For CuAg3Br2Cl2 (R-3m), the pressure is varied until the calculated lattice parameter a equals 3.8231 Å within 0.0060 Å. All runs use GFN1-xTB in tblite 0.8.0. Calculations are available only at the settings 0, 1, 2, 3 and 4 GPa.

A first calculation at 0 GPa gives a value of 3.8797 Å. The value so far is too high. Since pressure usually shortens the lattice parameters, the next run used 1 GPa, which gave 3.8518 Å.

A linear estimate from the last two results places the target near 2.0 GPa. The closest setting that can be used is 2 GPa, and it yields 3.8241 Å. This meets the target of 3.8231 Å within the tolerance, and the search concludes after three runs.